Finding the share of Ga replaced by Al that gives GaInTeSe (single layer) a target lattice parameter a

Aim: find the share of Ga replaced by Al at which GaInTeSe (single layer) has a lattice parameter a of 4.079 Å, within 0.002 Å, using PBE in GPAW. The only available settings are 0, 25, 50, 75 and 100 %.

At 25 %, the first run gives 4.085 Å. The result is too high. To find the direction, a second run is made at 0 %, which gives 4.090 Å.

A straight line through the last two runs reaches the target at about 55 %. The nearest available setting, 50 %, gives 4.078 Å. This is within tolerance of the target, so the search ends.